Finding the biaxial strain in the (001) plane that gives CdHg2Te3 (C2) the wanted band gap

Here's the question: at which biaxial strain in the (001) plane does the band gap of CdHg2Te3 (C2) reach 0.77 eV, to within 0.01 eV? We answer it with PBE calculations in GPAW. Here the choice is fixed in advance: a run is possible at -1.2, 0, +1.2 and +2.4 % and at no other setting.

First we try 0 %, which gives 0.71 eV. This falls short of the target. One result alone doesn't tell us which way to go, so a second run at +1.2 % follows and gives 0.75 eV.

The last step helped, but only partly, so we push on to +2.4 % and get 0.77 eV. Close enough to 0.77 eV, and the search ends after three runs.